## Screening crystals of space group P3m1 for a target elastic constant C12

Which of 13 crystals of space group P3m1 has an elastic constant C12 of 39 GPa, within 1 GPa? We calculate the elastic constant C12 one candidate at a time with PET-OMat-S+D3(BJ) in UPET 0.3.1.

Previously calculated volumes per atom of the candidates are given below.

```
candidate	volume per atom (Å³)
Hg3TeSeS	30.1
TiSnSeS3	21.2
HfPtS4	20.1
Ga4In4Se5S3	25.7
In8Te4Se3S	31.8
Zn3HgS4	20.9
ZrPCl	22.7
Zn4P2IBr	24.3
Ga4Te3Se	28.6
MgZnCd2Te4	32.6
Zn2BeS3	17.6
In2SbAs	31.8
CdHgTeS	30.0
```

The choice is guided by earlier results for crystals of space group P3m1: those with a larger volume per atom mostly have a lower elastic constant C12.

1. In2SbAs is tried first, with an elastic constant C12 of 33 GPa.
2. The result falls short of the target. Next is Ga4Te3Se, with a smaller volume per atom of 28.6 Å³, which yields 21 GPa.
3. Contrary to the rule of thumb, Ga4Te3Se moved the result away from the target. The volume per atom alone does not decide, and the search goes on. Since the value lies below the target, we turn to HfPtS4, whose volume per atom is smaller at 20.1 Å³. It gives 43 GPa.
4. A straight line through the last two results puts the target at a volume per atom of about 21.6 Å³. Of the remaining candidates, TiSnSeS3 (21.2 Å³) comes nearest and gives 39 GPa.

The search stops here: this is the crystal sought.